The task is to find, among 14 crystals that contain zinc, one whose band gap equals 0.39 eV within 0.07 eV. Each candidate is calculated in turn with GPAW 26.7.0 at the LDA level. All crystal structures had first been relaxed with PBE before the values were calculated. Each candidate is listed with its mean atomic mass, which is known beforehand.

\begin{tabular}{lr}
\hline
candidate & mean atomic mass (u) \\
\hline
Ti2ZnPt (P4mm) & 89.05 \\
MgZn3O4 (I-42m) & 35.56 \\
ZnSiO3 (R32) & 28.29 \\
K4ZnBiAs (R3m) & 72.24 \\
ZnBi2O6 (Pmn2\_1) & 64.37 \\
ZrVZn (Imma) & 69.18 \\
Zn5Hg3Te8 (P3m1) & 121.84 \\
KMg3ZnAsO3 (Amm2) & 33.37 \\
ZnS (wurtzite) & 48.72 \\
ZnS (P6\_3mc) & 48.72 \\
Zn4Hg4Te3SeS4 (P3m1) & 103.37 \\
Zn2SnAsP (P4mm) & 71.07 \\
Zn3Se2S (P3m1) & 64.36 \\
ZnIn2SiO6 (R-3) & 41.91 \\
\hline
\end{tabular}

Among crystals that contain zinc, those with a higher mean atomic mass have mostly been found to have a smaller band gap. The choice is guided accordingly. The first candidate is Zn5Hg3Te8, and its band gap comes out as 0.00 eV. Since the result is too low, a lower mean atomic mass is required. The candidate Zn4Hg4Te3SeS4 (103.37 u) gives 0.00 eV. The value falls short of the target. Next, Ti2ZnPt is chosen for its lower mean atomic mass (89.05 u), and 0.00 eV is obtained. As the value lies below the target, K4ZnBiAs is selected, having a lower mean atomic mass of 72.24 u. It gives 0.37 eV. The search is ended here, since this crystal is the one sought. It was found after four runs.